# A search over biaxial strain in the (0001) plane for a chosen density of Co3Cu4 (R-3m)

The aim was to find the biaxial strain in the (0001) plane at which the density of Co3Cu4 (R-3m) reached 8.713 g/cm³, within 0.010 g/cm³. This was done with MEAM calculations in LAMMPS 22 Jul 2025. Runs were possible at 0, +1, +2 and +3 % and at no intermediate or further settings.

At 0 %, the first run gave 8.795 g/cm³. The value so far was too high. Since stretching a crystal usually lowers its density, the next run used +2 %, which gave 8.622 g/cm³. A straight line through the last two runs reached the target at about +0.9 %. The nearest available setting was +1 %, which gave 8.707 g/cm³. The search was therefore finished, having reached 8.713 g/cm³ within the tolerance.